# Which of the crystals of space group P3m1 that contain carbon has the wanted elastic constant C44

Which of 9 crystals of space group P3m1 that contain carbon has an elastic constant C44 of 25.6 GPa, within 3.0 GPa? The elastic constant C44 is calculated for one candidate at a time. The calculations use MACE-MPA-0 in MACE 0.3.16.

The volume per atom of every candidate is known from earlier calculations. Here they are.

```
candidate  volume per atom (Å³)
Ta2VWC2                   12.88
AlWMoC                    13.14
Ta2V3CN4                   9.82
Si2Ge2SnC                 19.94
HfV5CN5                    9.60
Ta4GeSnC4                 15.63
NbMoSiC                   13.02
ZrHfCN                    12.44
Hf2NbSiC4                 14.36
```

Earlier results cover crystals of space group P3m1 that contain carbon. In them, the elastic constant C44 is mostly lower where the volume per atom is larger. This helps decide which candidate to try. Start with Ta2V3CN4. The calculation gives 40.5 GPa. That is too high. So the next crystal should have a larger volume per atom. The choice is Ta2VWC2, with a volume per atom of 12.88 Å³. It gives 101.0 GPa. This step went the wrong way. Ta2VWC2 was chosen for its volume per atom, but the result moved away. The volume per atom alone does not decide. The search continues. To bring the value down, we pick a crystal with a larger volume per atom: Si2Ge2SnC, at 19.94 Å³. This gives 28.3 GPa. Si2Ge2SnC reaches 28.3 GPa, close enough to 25.6 GPa. It took three runs to find it.